We sought the shear strain between [110] and [001] at which the band gap of In2AsP (P-4m2) reaches 0.87 eV, within 0.01 eV, using HSE06 calculations in VASP. Structural relaxation had been carried out with PBEsol before the present calculations. Runs are available at 0, +1.2, +2.4 and +3.6 % and at no other settings.

The first run, at 0 %, gives 0.96 eV.

Since the first run was made at an extreme setting and the value obtained was too high, the remaining settings all lie on one side. Of these, +1.2 % is the next, and it gives 0.92 eV.

A straight line through the last two runs reaches the target at about +2.7 %. The nearest available setting is +2.4 %, which gives 0.87 eV.

With the target of 0.87 eV now matched within the tolerance, the search ends after three runs.